**Worked example: tuning the lattice parameter a of ScInN2 (P2/m) through the share of In replaced by Ga**

The task in this exercise is to find the share of In replaced by Ga that brings the lattice parameter a of ScInN2 (P2/m) to 5.5530 Å, to within 0.0100 Å, using PBEsol as implemented in ABINIT 10.8.3. Calculations are available only at the following settings: 0, 33.3, 66.7 and 100 %.

We begin at 33.3 % and obtain 5.4642 Å. Because the result is too low and one run gives no direction, we add a run at 0 %, which yields 5.5506 Å. With this result inside the tolerance, the search ends after two runs.